Volume per atom across crystals that contain tin: search for a target value

This search goes through 11 crystals that contain tin, calculating the volume per atom of each in turn with r2SCAN+D3(BJ) in GPAW, until one reaches 35.92 Å³ within 0.30 Å³.

Each candidate's mean atomic mass is known in advance and listed below.

\begin{tabular}{lrr}
\hline
candidate & structure & mean atomic mass (u) \\
\hline
SnS2 & CdI2 type & 61 \\
MoSnS4 & Cm & 57 \\
SnSeS & P2\_1/m & 77 \\
CdSnTeSe & P-6m2 & 109 \\
SnSe2 & CdI2 type & 92 \\
SnTeSe & P-3m1 & 108 \\
W2Sn2Te3S5 & P3m1 & 96 \\
TaSnS4 & P-6m2 & 71 \\
Sn2Se3S & P2/m & 84 \\
SnSe2 & P6\_3mc & 92 \\
PtSnSe4 & P2/m & 105 \\
\hline
\end{tabular}

Earlier results for crystals that contain tin show that those with a higher mean atomic mass mostly have a larger volume per atom. This guides the choice. First up: W2Sn2Te3S5, with a volume per atom of 22.67 Å³. Since the result falls short of the target, CdSnTeSe follows, with a higher mean atomic mass of 109 u, and yields 35.92 Å³. That matches the target of 35.92 Å³, so this is the crystal the search was looking for. Total: two runs.